Which of 12 crystals of space group Cm has a density of 6.71 g/cm³, within 0.07 g/cm³? The density is calculated with Stillinger-Weber in LAMMPS, one candidate at a time.

Each candidate with its known mean atomic mass:

```
candidate     mean atomic mass (u)
ZnCd6Te6Se                  113.17
Cd3Hg2Te4S                  128.09
Zn5Cd3S8                     57.54
Zn3HgSe4                     89.08
Zn3Hg5Se4S4                 102.70
Zn3CdTeSe2S                  78.27
Zn2Hg3Se2S3                  98.67
Zn3Cd2Te3Se2                 96.17
Zn4Te2SeS                    78.47
Cd3Se2S                      87.87
ZnHg3Te2S2                  123.31
Cd3Hg3SeS5                   98.19
```

Earlier results for crystals of space group Cm show that those with a higher mean atomic mass mostly have a higher density. This trend guides the choice of candidates, and it applies only to crystals of space group Cm.

The search begins with Zn4Te2SeS, whose density comes out at 5.24 g/cm³. This is too low, so a crystal with a higher mean atomic mass is next: ZnCd6Te6Se, with 113.17 u. It gives 5.84 g/cm³. The next candidate, Cd3Hg2Te4S, has a higher mean atomic mass of 128.09 u and gives 6.68 g/cm³. With this result the crystal meets the target of 6.71 g/cm³, after three runs in all.